## The lattice parameter c of TiO2 (P4_2/mnm) and the pressure needed to reach a given value

Our aim is to find the pressure at which TiO2 (P4_2/mnm) has a lattice parameter c of 2.943 Å, within 0.001 Å. To this end we carry out a series of PBEsol calculations in SIESTA. We should keep in mind that runs are possible only at 0, 2.5, 5 and 7.5 GPa.

We begin at 0 GPa, where the calculation yields 2.949 Å. So far the result is too high. Physics tells us that pressure usually shortens the lattice parameters, and following that hint we move to 2.5 GPa, where the value comes out at 2.943 Å. Since this is within the tolerance of the target, the search ends at this point.